Task: among 11 crystals of space group Cmme, find one whose volume per atom is 27.2 Å³, within 0.6 Å³. The volume per atom comes from PBE calculations in the unnamed plane-wave code, done one at a time. The table below gives the mean atomic mass of each candidate, known in advance.

| candidate | mean atomic mass (u) |
|---|---|
| AlC2 | 17 |
| MgH2 | 9 |
| BAs | 43 |
| BF | 15 |
| MgBe2F4 | 17 |
| Ge | 73 |
| Sn | 119 |
| Sb | 122 |
| Cu3Mo2 | 77 |
| CuW4 | 160 |
| B | 11 |

The search relies on a trend seen in earlier results for crystals of space group Cmme. Those with a higher mean atomic mass mostly have a larger volume per atom.

MgBe2F4 is calculated first. The result is 13.7 Å³.

That is too low, so the next candidate has a higher mean atomic mass: Sb, with 122 u. It gives 27.2 Å³.

This is the crystal the search was aiming for.